## Picking, from films that contain magnesium, a crystal with a chosen electron affinity

We are given 8 films that contain magnesium and need one with an electron affinity of 1.95 eV, to within 0.03 eV. Candidates are calculated one by one using optB88-vdW in SIESTA. These values were computed on structures relaxed beforehand with PBEsol. Before starting, we collect the band gap of each candidate from earlier calculations in a table.

| candidate | crystal structure | film | band gap (eV) |
|---|---|---|---|
| MgZn2P2(11-20) | – | 8 Å, Zn at the surface | 1.006 |
| MgZnPI(11-20) | P3m1 | 8.5 Å | 1.734 |
| MgZnCdP2(11-20) | – | 8 Å, Cd at the surface | 0.406 |
| MgCdTe2(110) | I-42d | 4.6 Å | 2.611 |
| ScAlMgO4(11-20) | R3m | 8.1 Å | 3.837 |
| MgSe(11-20) | wurtzite | 4.2 Å | 3.314 |
| MgZnHg3Te5(100) | Imm2 | 9.1 Å | 1.262 |
| Mg2SiSnN4(100) | I-4 | 4.7 Å | 0.876 |

Here we rely on earlier results for films that contain magnesium, in which a larger band gap mostly goes together with a smaller electron affinity.

The first candidate is MgSe(11-20), whose electron affinity comes out as 3.22 eV. Too high, then. Next is ScAlMgO4(11-20), whose band gap of 3.837 eV is larger, and it yields 1.94 eV. Since this crystal meets the target, the search is complete after two runs.